Selecting from films that contain sulfur by electron affinity

Search over 12 films that contain sulfur for an electron affinity of 4.014 eV, within 0.100 eV. One HSE06@PBE calculation per candidate, run in GPAW 26.7.0. Geometry relaxation was done separately, with r2SCAN.

The table lists the band gap of each candidate, taken from earlier calculations.

```
candidate           crystal structure    film  band gap (eV)
MgBeHgS3(11-20)                  P3m1   3.9 Å           3.49
InTlS2(100)                    I4/mcm   3.9 Å           2.13
MgZnSeS(11-20)                    R3m   8.0 Å           3.54
ZrHfS4(100)                     I-4m2  10.1 Å           2.00
Zn2CdSeS2(11-20)                 P3m1   5.9 Å           2.98
NaYS2(11-20)                     R-3m   4.0 Å           4.14
Na3SbS4(001)                    I-43m  10.7 Å           3.16
CdHgS2(11-20)                     R3m   4.1 Å           2.48
Li3AlGa2Se3S3(010)                 Cm  16.5 Å           2.00
Li2SO4(001)                    P2_1/c   7.9 Å           7.45
HgPbS2(11-20)                     R3m   4.1 Å           2.73
CsLiS(11-20)                 P6_3/mmc   4.3 Å           2.94
```

Among films that contain sulfur, a larger band gap has mostly gone with a smaller electron affinity in earlier results. The search uses this to pick candidates. The first candidate is NaYS2(11-20). Its electron affinity comes out as 2.147 eV. Too low, so a crystal with a smaller band gap is next: ZrHfS4(100) (band gap 2.00 eV). It gives 4.669 eV. From the last two results on a straight line, the target lies at about 2.56 eV in band gap. The run on CdHgS2(11-20) (2.48 eV) gives 3.893 eV. A straight line through the last two results puts the target at a band gap of about 2.41 eV. Nearest remaining: InTlS2(100) (2.13 eV), which gives 4.079 eV. The result is close enough to 4.014 eV, and the search ends with this crystal.